Target: a bulk modulus of 250 GPa, within 5 GPa, among 15 crystals of space group P4/mbm. Candidates are calculated one at a time with PET-OMat-S in UPET.

For each candidate, the mean nearest-neighbour distance is already available from earlier calculations. Values are listed below.

```
candidate	mean nearest-neighbour distance (Å)
Gd2AgGe2	2.779
Ta2NbB2	2.239
Li3Ge2	2.640
Zr2TaSi2	2.594
Hf3Ga2	2.696
Ti2PdSi2	2.465
CaY2Ge2	2.868
Ti2PtSi2	2.470
Y2TiGe2	2.787
KScI2N2	2.347
Zr2CrB2	2.242
Sc2Ag2Sn	2.861
Zr2WSi2	2.570
Sc2Pd2Pb	2.844
Lu2AgGe2	2.718
```

Among crystals of space group P4/mbm, a larger mean nearest-neighbour distance mostly goes with a lower bulk modulus, according to earlier results. The search uses this.

The first candidate is CaY2Ge2, with a bulk modulus of 62 GPa. The value is too low. Ta2NbB2, with a smaller mean nearest-neighbour distance of 2.239 Å, comes next and gives 252 GPa. This crystal satisfies the search for 250 GPa. Total: two runs.